For GaN (zinc blende), the aim is a minimum direct gap of 2.75 eV, within 0.01 eV, and the quantity to be varied is the strain along [001] under uniaxial stress. The calculations were carried out at the HSE06 level in VASP 6.6.1. All structures had been relaxed beforehand at the PBE level. Calculations are, however, available only at 0, +0.8, +1.6 and +2.4 %, so the answer must be drawn from these settings alone.

A first calculation at 0 % produces 2.79 eV.

+1.6 % is taken next, because the first run, made at the outermost setting, returned a value that was too high and so left only one direction open. The value at +1.6 % is 2.72 eV.

A straight line through the last two runs reaches the target at about +0.91 %. The nearest available setting is +0.8 %, which gives 2.75 eV.

The target of 2.75 eV is thereby met to within the tolerance, and the search stops here.